At which biaxial strain in the (111) plane does AlAs (zinc blende) reach a density of 3.80 g/cm³, within 0.01 g/cm³? We settle this with PBEsol calculations done in VASP. The setup allows runs at -2, -1, 0, +1 and +2 % only, and nothing in between.

The search begins at 0 %, with a result of 3.69 g/cm³. Our current value was too low. Physics helps here: stretching a crystal usually lowers its density. That fixes the side of the next setting, -1 %, and the run there gave 3.75 g/cm³.

The last two runs define a straight line that crosses the target at about -1.8 %. At -2 %, the closest setting we can use, the result is 3.80 g/cm³. This lies close enough to the target value of 3.80 g/cm³, so no further runs are needed.